Finding the biaxial strain in the (100) plane at which Ce3ZrO8 (C2/m) reaches a target in-plane stress

We want an in-plane stress of 3.69 GPa for Ce3ZrO8 (C2/m), within 0.40 GPa. The setting to change is the biaxial strain in the (100) plane. All runs are PBEsol calculations in the unnamed plane-wave code. Only a fixed set of settings can be used. These are -1.5, -0.75, +0.75 and +1.5 %.

We start at -1.5 %. The result is -4.19 GPa.
The last run gives a value that is too low. The next setting follows from the fact that more stretching needs more tensile stress. It is -0.75 %, and it gives -2.03 GPa.
Fit a straight line to the last two points. It predicts the target at about +1.24 %. So we try +1.5 %, which gives 3.64 GPa.
This is close enough to 3.69 GPa. The search ends after three runs.